I searched for the strain along [111] under uniaxial stress that gave Ga4Sb3P (P-43m) a density of 5.15 g/cm³ within 0.01 g/cm³, calculating each setting with LAK in VASP. Only the settings -4.5, -3, -1.5 and 0 % were available for runs, so I could not check anything in between.

I started at 0 %, which gave 5.01 g/cm³. The result so far was too low, and stretching a crystal usually lowers its density. That pointed to -1.5 % as the next setting, which gave 5.06 g/cm³. A linear estimate from the previous two points gave about -4.2 %. I ran the nearest available setting, -4.5 %, which gave 5.15 g/cm³. Since that was close enough to 5.15 g/cm³, no further runs were needed.